### Finding the biaxial strain in the (001) plane that gives BPO4 (I-4) a chosen volume per atom

The task: find the biaxial strain in the (001) plane at which the volume per atom of BPO4 (I-4) comes to 10.69 Å³, within 0.02 Å³. The runs use PBEsol in VASP 6.6.1. The choice of settings is fixed. Calculations can be done at 0, +0.75, +1.5 and +2.25 %, and at no other values.

At +2.25 %, the first run gives 11.05 Å³. Here the result is too high. It is known that stretching a crystal usually gives it more volume. Following this, we try +0.75 %. It yields 10.81 Å³.

Draw a straight line through the last two results. It hits the target at about 0.00 %. We run the nearest setting, 0 %, and get 10.69 Å³. The result matches 10.69 Å³ within the tolerance. We stop here.